Matching a prescribed density within a set of crystals of three elements

Among 8 crystals of three elements, the aim is to find one with a density of 6.1 g/cm³, within 0.1 g/cm³, calculating one candidate at a time with PBE in the unnamed plane-wave code.

Already known for all candidates, the mean atomic mass is collected in the table below.

```
candidate	mean atomic mass (u)
Cd2HgS3 (I-4m2)	86.9
SrBeCl4 (P4/mmm)	39.7
TiCl2F (P-6m2)	34.4
Cd2HgTe3 (I-4m2)	134.7
Sc2HfN2 (I4/mmm)	59.3
ZnBe2N2 (I4/mmm)	22.3
Ti2NbC3 (I4/mmm)	37.4
Be2SbP3 (Cmmm)	38.8
```

Within crystals of three elements, earlier results show that the density is mostly higher where the mean atomic mass is higher. This tendency guides the selection.

1. With Be2SbP3 as the first candidate, the result is 3.9 g/cm³.
2. Too low a result points to a higher mean atomic mass, and Cd2HgS3, at 86.9 u, is calculated next, yielding 5.5 g/cm³.
3. Since the value is too low, a crystal with a higher mean atomic mass is chosen next. This is Cd2HgTe3, with 134.7 u, and it gives 6.1 g/cm³.

With this result inside the tolerance, the search among crystals ends after three runs.